# The mean nearest-neighbour distance across crystals of space group R-3m: looking for a given value

The goal is to find which of 14 crystals of space group R-3m has a mean nearest-neighbour distance of 2.197 Å, within 0.020 Å. The mean nearest-neighbour distance is calculated with PBE in VASP, one candidate at a time.

Each candidate has a known mean atomic mass. These values are given below.

| candidate | mean atomic mass (u) |
|---|---|
| TiNb4C2N3 | 48.6 |
| NaScF4 | 24.0 |
| NiCuSi4 | 39.1 |
| Hf2Ti2C3N | 62.8 |
| PtPbF6 | 64.5 |
| CrMoN2 | 44.0 |
| Al3Ga2N5 | 29.0 |
| Ni3Sn | 73.7 |
| Mg4HgO5 | 37.8 |
| CuBiBr4 | 98.7 |
| YbPbTe2 | 158.9 |
| Co3Pd3Sn2 | 91.7 |
| Zr4HfC2N3 | 60.9 |
| Y2Sc3N5 | 38.3 |

Among crystals of space group R-3m, a higher mean atomic mass mostly goes with a larger mean nearest-neighbour distance. This is known from earlier results. It helps us choose the next candidate.

1. The first candidate is Mg4HgO5. Its mean nearest-neighbour distance comes out as 2.162 Å.
2. Since the value is too low, the search moves to a higher mean atomic mass. The next candidate is CrMoN2, with 44.0 u. It gives 2.096 Å.
3. The result for CrMoN2 moved away from the target, against the rule of thumb. So the mean atomic mass is not all that counts. The search continues. Since the value is too low, the search moves to a higher mean atomic mass. The next candidate is Zr4HfC2N3, with 60.9 u. It gives 2.295 Å.
4. Following a linear estimate, the target should lie at a mean atomic mass of about 52.6 u. No remaining crystal is closer to this than TiNb4C2N3, at 48.6 u. Its result is 2.199 Å.

The target of 2.197 Å is met within the tolerance. The search over crystals took four runs.